**Thickness of a film with (100) faces and the net spin moment per atom of Fe3C (Pnma)**

We seek the thickness of a film with (100) faces for which the calculated net spin moment per atom of Fe3C (Pnma) equals 1.498 μB within 0.008 μB. All runs use PBE in the unnamed plane-wave code. For this question, the available settings are 5, 7.5, 10 and 12.5 Å only.

At 5 Å, the starting point, the result is 1.739 μB.
An extreme setting was used first, and the value it produced is above the target. Because no setting lies further out, the search proceeds inward to 10 Å, which gives 1.514 μB.
The last step went in the right direction but not far enough. The next run is at 12.5 Å, further on, and gives 1.493 μB.
The result lies within the tolerance of the target value, and the search stops after three runs.